Target: a band gap of 1.094 eV, within 0.100 eV. The candidates are 10 crystals of space group P6_3/mmc that contain oxygen. Their band gap is calculated one by one with r2SCAN in VASP. Relaxation of the structures was done first, with PBE. For all candidates, the mean atomic mass is known in advance. The values follow.

```
candidate  mean atomic mass (u)
AlCuO2                       31
LuYO3                        62
LiO                          11
InNiO3                       44
TlCuO2                       75
NaBiO2                       66
HgBiO2                      110
TlAuO2                      108
Zn2In2O5                     49
GaCuO2                       41
```

The candidates are crystals of space group P6_3/mmc that contain oxygen. For such crystals of space group P6_3/mmc that contain oxygen, earlier results link a higher mean atomic mass with a smaller band gap in most cases. The choice relies on this link. The first candidate is AlCuO2. Its band gap comes out at 2.124 eV. The result is above the target. So a crystal with a higher mean atomic mass comes next: Zn2In2O5, at 49 u. It yields 1.157 eV. This crystal is the one sought. The search ends.